# The elastic constant C33 of crystals of space group P3m1: locating a target value

Among 15 crystals of space group P3m1, one is to be found whose elastic constant C33 equals 126.9 GPa within a tolerance of 10.0 GPa. The candidates are calculated one after another, with PET-OMAD-S in UPET.

The table below lists the mean nearest-neighbour distance of the candidates, taken from earlier calculations.

\begin{tabular}{lr}
\hline
candidate & mean nearest-neighbour distance (Å) \\
\hline
Al2GaBiAs2 & 2.503 \\
GePb5C4 & 2.335 \\
In2B2Sb3P & 2.310 \\
GeSn2Pb4C & 2.580 \\
AlWCN & 1.952 \\
Ga2PN & 2.064 \\
HfTi2SiC4 & 1.979 \\
Zn2Cd4Se3S3 & 2.480 \\
CuAuSnBi & 2.689 \\
Mg3Cd3Se5S & 2.562 \\
In2CS & 2.276 \\
ZrGeC2 & 2.032 \\
CdHgTeS & 2.610 \\
TiTaSi2C4 & 1.943 \\
ZnCd2TeSe2 & 2.568 \\
\hline
\end{tabular}

The selection is guided by earlier results for crystals of space group P3m1, in which a larger mean nearest-neighbour distance mostly accompanies a lower elastic constant C33.

A first calculation is made for Al2GaBiAs2, giving 110.3 GPa.

This is too low, so a crystal with a smaller mean nearest-neighbour distance is taken next: GePb5C4, whose mean nearest-neighbour distance is 2.335 Å. It gives 110.4 GPa.

Since the result falls short of the target, the next candidate should have a smaller mean nearest-neighbour distance. In2CS is chosen (2.276 Å), and 130.8 GPa is obtained.

Since the target of 126.9 GPa is met within the tolerance, this crystal is taken as the answer.